The question is which of 10 crystals that contain gallium reaches a maximum zone-centre phonon frequency without LO shift of 440.2 cm⁻¹, with a tolerance of 20.0 cm⁻¹. Candidates are calculated individually with PET-OMAD-S in UPET. Each candidate's mean atomic mass is known beforehand and is given in the table below.

<table>
<tr><th>candidate</th><th>mean atomic mass (u)</th></tr>
<tr><td>GaGeSbSe4 (I-4m2)</td><td>82.86</td></tr>
<tr><td>Sc2GaN3 (I4/mmm)</td><td>33.61</td></tr>
<tr><td>Ga2In5SbAs6 (R3m)</td><td>91.77</td></tr>
<tr><td>GaInN2 (I-42d)</td><td>53.14</td></tr>
<tr><td>Li3GaPbTe4 (P-43m)</td><td>89.79</td></tr>
<tr><td>Ga2Pd (antifluorite)</td><td>81.96</td></tr>
<tr><td>BaZnGaPt (R3m)</td><td>116.88</td></tr>
<tr><td>Li2GaIr (F-43m)</td><td>68.96</td></tr>
<tr><td>Li2Ga2SnAs (P3m1)</td><td>57.83</td></tr>
<tr><td>LiGa2Ir (Heusler)</td><td>84.65</td></tr>
</table>

The candidates are crystals that contain gallium. For such crystals that contain gallium, earlier results link a higher mean atomic mass with a lower maximum zone-centre phonon frequency without LO shift in most cases. The choice relies on this link.

The first candidate is BaZnGaPt, with a maximum zone-centre phonon frequency without LO shift of 199.5 cm⁻¹. Below target. Next is GaGeSbSe4, chosen for its lower mean atomic mass (82.86 u), with the result 218.0 cm⁻¹. The value falls short of the target, so the search moves to a lower mean atomic mass. GaInN2, at 53.14 u, gives 625.0 cm⁻¹. Fitting a straight line to the last two points gives a target mean atomic mass near 66.63 u. Li2GaIr, with 68.96 u, is the nearest candidate left and gives 433.8 cm⁻¹. The result matches the target of 440.2 cm⁻¹ within the tolerance, so this crystal is the one sought.